## CoCu (WC type): adjusting thickness of a film with (11-20) faces to reach a required mean nearest-neighbour distance

In this example, runs with PW91 in SIESTA 5.4.2 are made at different settings of thickness of a film with (11-20) faces until the mean nearest-neighbour distance of CoCu (WC type) lies within 0.0004 Å of 2.3826 Å. For this question, the available settings are 3.7, 4.9, 6.1 and 7.4 Å only.

Starting at 7.4 Å, the calculation gives 2.3862 Å. An extreme setting was used first, and the value it produced is above the target. Because no setting lies further out, the search proceeds inward to 6.1 Å, which gives 2.3838 Å.

Since the last step did not go far enough, the search proceeds to 4.9 Å, where the result is 2.3828 Å. The result lies within the tolerance of the target value, and the search stops after three runs.